The question is which biaxial strain in the (001) plane gives GeSn (zinc blende) a strain normal to the plane of 2.0 %, within a tolerance of 0.4 %. Each step is a calculation with GFN1-xTB, carried out in tblite. Runs are available at -3, -1.5, +1.5 and +3 % and at no other settings.

A first calculation at +1.5 % yields -1.9 %. So far the result is too low. Physics offers a guide here: a crystal that is stretched in a plane usually gets thinner across it. Following that hint, the next run uses -1.5 % and yields 1.9 %. That is within the tolerance, so the search ends there, after two runs.